Target: a density of states near the Fermi level of 1.32 states/eV per atom ± 0.01 states/eV per atom for Nb (bcc). Parameter varied: share of Nb replaced by Mn. Method: LDA, VASP. The available settings are limited to 0, 3.12, 6.25 and 12.5 %, and each run uses one of these.

First setting: 12.5 %. Result: 1.10 states/eV per atom. Since the result at the extreme setting was already too low, the search continues on the one remaining side with 3.12 %, which gives 1.21 states/eV per atom. The change was in the right sense but too small. A run further along, at 0 %, yields 1.32 states/eV per atom. The value is within the tolerance, which ends the search after three runs.